# Matching a set value of minimum direct gap in a screen of crystals that contain sulfur

The aim was to identify, among 13 crystals that contain sulfur, a crystal whose minimum direct gap equals 1.68 eV to within 0.09 eV. Calculations at the LAK level were run with VASP for one candidate at a time. Structural relaxation had been performed with r2SCAN before the calculations reported here. The mean atomic mass, already known for each candidate, is listed in the following table.

```
candidate	structure	mean atomic mass (u)
Zn2SeS	P3m1	60.45
SnS	Pnma	75.38
Pb6SeS5	P-6m2	123.54
CdS	P3m1	72.23
HfSnS4	Imma	70.91
Zr3HfS8	Amm2	59.05
Cu2GePbS4	I-4	66.90
In4TeSe2S	Fmm2	97.11
Zr2HfS6	P-3m1	61.48
RbYS2	R-3m	59.62
Na3AsS4	I-42m	34.02
SrAgSCl	P4/nmm	65.75
SrAgSF	P4/nmm	61.64
```

Among crystals that contain sulfur, a higher mean atomic mass has mostly been found together with a smaller minimum direct gap in earlier results. The choice of the next candidate is guided by this.

1. The search was started with CdS. Its minimum direct gap was found to be 1.89 eV.
2. Since the last result was too high, a candidate with a higher mean atomic mass was taken. For SnS (75.38 u), 1.71 eV was obtained.

This crystal is therefore the one that was sought, and the search is ended.